**Screening crystals that contain arsenic for a target Debye temperature**

This search goes through 12 crystals that contain arsenic to find one with a Debye temperature of 305 K within 8 K. The calculations use MACE-MPA-0 in MACE 0.3.16, one crystal at a time.

Previous calculations have established the mean nearest-neighbour distance of each candidate. These values are collected here.

| candidate | mean nearest-neighbour distance (Å) |
|---|---|
| AlIn3Sb3As (R3m) | 2.660 |
| Al2Ga4As3P3 (P1) | 2.407 |
| Ga3InSbAs2P (Pmm2) | 2.479 |
| Na2SnBiAsS6 (P3) | 2.549 |
| Al3In2SbAs4 (Cm) | 2.530 |
| In6As3P2N (P31m) | 2.447 |
| Al4In2As5P (Cm) | 2.481 |
| EuRh2SiAs (Cmcm) | 2.557 |
| ZnSnAs2 (I-42d) | 2.533 |
| Fe6Ni2AsP3 (Pm) | 2.230 |
| TiMnAsP (P3m1) | 2.447 |
| GaIn5Sb2As4 (Pm) | 2.648 |

Among crystals that contain arsenic, a larger mean nearest-neighbour distance has mostly gone together with a lower Debye temperature in earlier results. The search uses this as a guide.

The search begins with Al2Ga4As3P3. Its calculated Debye temperature is 366 K.

To bring the value down, we go to a larger mean nearest-neighbour distance. The candidate Al4In2As5P, at 2.481 Å, gives 308 K.

This crystal therefore meets the requirement, which completes the search.